## Density of RuO2 (rutile) as a function of biaxial strain in the (110) plane

This section determines the biaxial strain in the (110) plane for which the density of RuO2 (rutile) is 7.207 g/cm³ within 0.008 g/cm³. All runs use PBEsol in Quantum ESPRESSO. Runs are available at -0.5, 0, +0.5 and +1 % and at no intermediate or further settings.

The first run, at 0 %, gives 7.155 g/cm³.

Because stretching a crystal usually lowers its density, a value that is too low indicates which side to search. The next setting was -0.5 %, and the result was 7.209 g/cm³.

This meets the target within the tolerance. The search stops here, with two runs made in total.

The interpolated setting that gives exactly 7.207 g/cm³ is about -0.481 %.